# Search among crystals of space group Cm for a specified volume per atom

To find which of 16 crystals of space group Cm reaches a volume per atom of 22.7 Å³ (within 0.8 Å³), candidates were run one by one with PBEsol in GPAW 26.7.0. The mean atomic mass of every candidate is already known and is listed below.

| candidate | mean atomic mass (u) |
|---|---|
| Nb2MoSi5Ge | 55 |
| Sc4Zn4Cd2PdPt | 81 |
| SiGeSnN4 | 39 |
| Sc2HfGeO7 | 41 |
| Ge8TeSe2S5 | 64 |
| Zn2CdHgS4 | 72 |
| Ge2BiSbTe4Se | 118 |
| Al2CoNi | 43 |
| TaBi2SbO8 | 71 |
| Si4GePb2C5 | 55 |
| CdHg2Te3 | 149 |
| CaHfAl5Sb5 | 80 |
| Li2AsPSe4 | 54 |
| Ta4NbMoC6 | 82 |
| Ga3SbTe3Se3 | 95 |
| W2MoSi5Ge | 75 |

Earlier results for crystals of space group Cm show that those with a higher mean atomic mass mostly have a larger volume per atom. This guides the choice of candidates. W2MoSi5Ge was calculated first and gives 13.6 Å³. Next, Ge2BiSbTe4Se, picked for its higher mean atomic mass of 118 u because the last value was too low. It returns 29.7 Å³. Linear estimate from the last two results: a mean atomic mass of about 99 u. The closest candidate left is Ga3SbTe3Se3, at 95 u, which yields 27.7 Å³. With the result too high, the search moves to CaHfAl5Sb5, whose mean atomic mass is 80 u, a lower value. It yields 22.7 Å³. Target of 22.7 Å³ met. This crystal is the one the search was after.